For In8CuAg3 (C222), the biaxial strain in the (001) plane was sought at which the mean nearest-neighbour distance equals 2.85 Å to within 0.01 Å, using VASP 6.6.1 with PBE. No settings other than -4.5, -3, -1.5 and 0 % are accessible in the calculations.

The first setting tested was 0 %, giving 2.90 Å. It is known that stretching a crystal usually moves its atoms apart. Because the current value is too high, -3 % was chosen next, and it yielded 2.85 Å. The required value of 2.85 Å is reproduced within the tolerance. No further settings were tried.